# Screening crystals of space group Cm by effective electron mass

This search covers 12 crystals of space group Cm. The goal is an effective electron mass of 0.525 mₑ, within 0.030 mₑ. Each candidate is calculated in turn with PBE in GPAW 26.7.0.

The following values of the band gap were calculated earlier. There is one per candidate.

| candidate | band gap (eV) |
|---|---|
| CuAu2TeS3I | 0.608 |
| Al2In3BN6 | 1.007 |
| Ba2SrTi4PbO12 | 2.329 |
| Al2Ga2InAs4P | 0.703 |
| Cd7Te4Se2S | 0.358 |
| Sc2AlInN4 | 1.340 |
| Cd6Te5S | 0.434 |
| Si2Ge3C5 | 0.312 |
| MgZn4Cd3Se3S5 | 1.200 |
| WMoPb4O10 | 3.002 |
| Al3Ga3SbAs5 | 0.404 |
| In4Te2SeS | 0.439 |

Earlier results for crystals of space group Cm show a trend. Those with a larger band gap mostly have a larger effective electron mass. This trend guides the choice of candidates. Candidate one is WMoPb4O10. Its calculated effective electron mass is 1.227 mₑ. The result is above the target. The next candidate should have a smaller band gap. That is MgZn4Cd3Se3S5, at 1.200 eV, which gives 0.133 mₑ. This is too low. So a crystal with a larger band gap is next: Ba2SrTi4PbO12, with 2.329 eV. It gives 0.844 mₑ. The value exceeds the target. The search moves to a smaller band gap. Sc2AlInN4 has 1.340 eV and gives 0.530 mₑ. The result is within the tolerance of the target. This crystal is the answer, found after four runs.